For Mn2AlB2 (Cmmm), the strain along [100] under uniaxial stress is sought at which the uniaxial stress comes to 6.431 GPa (within 0.800 GPa). The runs use PBE in VASP. Only the settings -2.4, -1.2, +1.2 and +2.4 % are available for runs.

At +2.4 % the first run gives 8.314 GPa. So far the value is too high, and more stretching needs more tensile stress. Hence the next run uses -1.2 %. Result: -4.150 GPa. The runs at -1.2 % and +2.4 % bracket the target. A run at +1.2 %, between them, gives 4.258 GPa. Neither +1.2 % nor +2.4 %, which are neighbours, gives a result within the tolerance of the target, although 6.431 GPa lies between their results. The best is +2.4 % at 8.314 GPa. Interpolating linearly gives about +1.8 % for the target.